The question is at which pressure the mean nearest-neighbour distance of SiC (Pnnm) reaches 1.7216 Å, within 0.0020 Å, and PBE+D3(BJ) calculations in CP2K 2026.2 are used to find it. Keep in mind that the available settings are limited to 0, 4, 8, 12 and 16 GPa.

At 0 GPa, the first result is 1.7425 Å. Because pressure usually brings the atoms closer together, a result that is too high points toward 8 GPa. Running that setting gives 1.7230 Å. That is within the tolerance of the target, so the search stops here.